### Searching crystals that contain phosphorus for a target band gap

Which of 14 crystals that contain phosphorus has a band gap of 0.83 eV, within 0.05 eV? Each candidate is calculated in turn. The calculations use WC in FLEUR. The geometries were not relaxed in these runs. They had been relaxed with LDA before.

The mean atomic mass of every candidate is already known. It is listed below.

```
candidate	structure	mean atomic mass (u)
Al4AsP3	Pmm2	34.5
Al3AsP2	P3m1	36.3
In4AsP3	Pmm2	78.4
TaWMoAsP2	Cm	99.6
Ga3SbAsP	Imm2	72.8
AlP	zinc blende	29.0
AlB3P4	P-43m	22.9
MoP	WC type	63.5
CsBa2PBr2	P-6m2	99.7
TaNbWP3	P3m1	91.8
Al3BP4	P-43m	27.0
BiPS4	I-4	61.4
TaNbP2	P3m1	84.0
TaWMoP3	P3m1	92.3
```

Earlier results for crystals that contain phosphorus show a trend. Those with a higher mean atomic mass mostly have a smaller band gap. This guides the choice. The rule applies only to crystals that contain phosphorus.

The search starts with Al4AsP3. The result is 1.19 eV. This lies above the target. The search moves to a higher mean atomic mass. The candidate is BiPS4 (61.4 u), and it gives 0.86 eV. That is the crystal looked for. No further candidates are needed.